Which of the films with (110) faces has the wanted ionisation energy

We're looking among 13 films with (110) faces for one with an ionisation energy of 6.207 eV, give or take 0.080 eV. Each candidate is calculated with r2SCAN+D3(BJ) in VASP, one after the other. One thing to keep in mind: the structures were relaxed beforehand with a different method, PBEsol.

We can start from what earlier calculations tell us, namely the band gap of each candidate:

```
candidate     crystal structure                     film  band gap (eV)
CdCN2(110)                I-42d                    6.9 Å            2.9
InN(110)            zinc blende                    8.8 Å            0.6
ZnS(110)            zinc blende                   15.2 Å            2.9
CuI(110)            zinc blende                   10.6 Å            2.0
GaCuSe2(110)              I-42d                    7.9 Å            1.4
AlP(110)            zinc blende                   15.5 Å            1.5
HgSe(110)           zinc blende                   13.1 Å            0.4
AlAs(110)                     –  14 Å, As at the surface            1.2
SnS2(110)                 I-42d                   12.2 Å            1.9
SiO2(110)                C222_1                   13.1 Å            2.6
In2BiP(110)                   –   8 Å, Bi at the surface            0.3
BP(110)             zinc blende                   16.0 Å            0.6
InAs(110)           zinc blende                   12.9 Å            0.9
```

We can lean on what is known for films with (110) faces. There, those with a larger band gap have mostly shown a higher ionisation energy, and this guides the choice.

First we calculate InN(110). The result is 5.364 eV. We're under the target, so the next candidate should have a larger band gap. GaCuSe2(110) has 1.4 eV, and it comes out at 5.306 eV. Against what the rule of thumb suggests, GaCuSe2(110) takes us further from the target, which shows the band gap isn't the whole story. Since that's too low, we look for a larger band gap. For CuI(110) the band gap is 2.0 eV, and the result is 4.805 eV. The rule of thumb doesn't hold for CuI(110): the result got further from the target, so other things matter besides the band gap. Since that's too low, we look for a larger band gap. For CdCN2(110) the band gap is 2.9 eV, and the result is 6.179 eV. This result falls within the tolerance, which makes this crystal the one being looked for.